Target band gap for Sc2Ge2O7 (C2/m): search over pressure

At which pressure does the band gap of Sc2Ge2O7 (C2/m) come to 4.63 eV, within 0.02 eV? Calculations with LDA in Quantum ESPRESSO 7.5 are used to answer this. All structures were relaxed with HSE06 before these calculations. Calculations are available only at the following settings: 0, 3, 6, 9 and 12 GPa.

A first calculation at 0 GPa gives 4.36 eV. The first run used the extreme setting at one end of the available range, and its value was already too low. Only settings on one side of it could therefore raise the value, and the next run used 6 GPa, which gave 4.55 eV. Linear estimation from the last two runs places the target near 8.5 GPa. The closest available setting, 9 GPa, gives 4.63 eV. This meets the target: at 9 GPa, the value is 4.63 eV, found after three runs.